**Picking out one of the crystals that contain palladium by its maximum atomic spin moment**

Which of these 12 crystals that contain palladium has a maximum atomic spin moment of 3.46 μB, within 0.10 μB? We find out by calculating maximum atomic spin moment for one candidate after another with PBEsol in VASP. The table below collects the density of states near the Fermi level of the candidates, as found in earlier calculations.

```
candidate           DOS within 0.2 eV of the Fermi level (states/eV per atom)
MnPd2Ge (Heusler)                                                        0.50
CoPd (P4/mmm)                                                            1.23
MnFePdPt (Cmmm)                                                          0.98
VNiPd (P4/nmm)                                                           1.03
Co3Pd2RuSi3 (Amm2)                                                       0.88
Ni7Pd (Fm-3m)                                                            1.62
NiPd (I4_1/amd)                                                          1.58
Co3Ni2Pd (P3m1)                                                          1.08
Co3Ni4Pd (P2/m)                                                          1.08
CoNi3PdPt3 (P-4m2)                                                       1.23
MnPdTe2 (P-3m1)                                                          0.53
CoNi3Pd2 (C2)                                                            1.42
```

So to pick the next candidate, we lean on what earlier results show for crystals that contain palladium: those with a higher density of states near the Fermi level mostly have a smaller maximum atomic spin moment.

The first candidate is NiPd, which gives 0.77 μB.

Too low. Next is Co3Pd2RuSi3, whose density of states near the Fermi level is lower at 0.88 states/eV per atom, and it gives 0.79 μB.

This is too low. A crystal with a lower density of states near the Fermi level is next. This is MnPd2Ge, with a density of states near the Fermi level of 0.50 states/eV per atom. It gives 3.76 μB.

Fitting a straight line through the last two results, we'd want a density of states near the Fermi level of roughly 0.54 states/eV per atom. MnPdTe2 comes closest among the rest at 0.53 states/eV per atom. It gives 3.49 μB.

This crystal fits, and the search ends after four runs.